## Screening crystals that contain lead for a target minimum direct gap

MS2 calculations in VASP 6.6.1, one candidate at a time, are used to find which of 15 crystals that contain lead reaches a minimum direct gap of 1.72 eV within 0.08 eV. The calculations use structures previously relaxed with PBE. For guidance, the mean atomic mass of each candidate is listed:

```
candidate         mean atomic mass (u)
Pb2SeS (Pmm2)                      131
PbZrO3 (I4/m)                       69
BaSn2PbO6 (Amm2)                    68
Sr2HfPbO6 (Pmm2)                    66
SnPbO3 (I4/m)                       75
LuTaPb2O6 (R3)                      87
Pb3Te2Se (P-3m1)                   159
PbZrO3 (Amm2)                       69
Pb4SeS3 (R-3m)                     125
TiSnPb2O6 (Amm2)                    68
Ba4PbO5 (I4/mmm)                    84
Sn3Pb4Te7 (C2/m)                   148
LaTaPb2O6 (R3)                      83
TiPbSe3 (Amm2)                      98
TiPbS3 (Amm2)                       70
```

Among crystals that contain lead, a higher mean atomic mass has mostly gone with a smaller minimum direct gap in earlier results, and this guides the search.

For Pb2SeS, the first candidate, the minimum direct gap is 0.56 eV.

The result falls short of the target. Next is LaTaPb2O6, with a lower mean atomic mass of 83 u, which yields 2.48 eV.

From a straight line through the last two points, the target lies at a mean atomic mass near 102 u. We calculate TiPbSe3 (98 u) and obtain 0.84 eV.

A linear estimate places the target near a mean atomic mass of 90 u. The closest remaining candidate, LuTaPb2O6 at 87 u, yields 1.78 eV.

With this result, the crystal matching 1.72 eV is found.